# Data for Cs2SnI6 (Fm-3m): uniaxial stress against strain along [111] under uniaxial stress

At which strain along [111] under uniaxial stress does the uniaxial stress of Cs2SnI6 (Fm-3m) reach 0.08 GPa, within 0.02 GPa? This is determined by calculations with PET-OMat-S in UPET. No settings other than -2, -1, +1 and +2 % were considered in the calculations.

The first run, at -1 %, gives -0.11 GPa. The next run used +1 %, which gave 0.07 GPa. This setting was chosen on the side indicated by physics, since more stretching needs more tensile stress and the preceding value was too low. The target of 0.08 GPa is met at +1 %, with 0.07 GPa, after two runs.